I searched for the strain along [1-100] under uniaxial stress that gave SnSe2 (CdI2 type) a minimum direct gap of 0.85 eV within 0.01 eV, calculating each setting with LDA in FLEUR. Before these runs, the structures had already been relaxed with r2SCAN+D3(BJ). I was limited to runs at 0, +0.75, +1.5 and +2.25 %, so no intermediate settings were tried.

Starting at 0 %, I got 0.92 eV. The result from the first run, made at an end setting, was too high. Because no setting existed past that end, the search could only continue in one direction, and +0.75 % gave 0.85 eV. Since that was close enough to 0.85 eV, no further runs were needed.